The task is to find the biaxial strain in the (001) plane that brings the mean nearest-neighbour distance of Ge (diamond) to 2.4606 Å. A deviation of up to 0.0020 Å is accepted. We use MACE-MPA-0 in MACE. We can compute results at -2, -1, 0, +1 and +2 %, and at no other setting.

First, a run at 0 %. It gives 2.4765 Å. A value that is too high calls for a change of setting. Since stretching a crystal usually moves its atoms apart, the change went toward -1 %. This gave 2.4680 Å. A linear estimate from the last two runs points to about -1.9 %. We run the closest setting, -2 %, and get 2.4600 Å. This is close enough to the target of 2.4606 Å. The search stops here.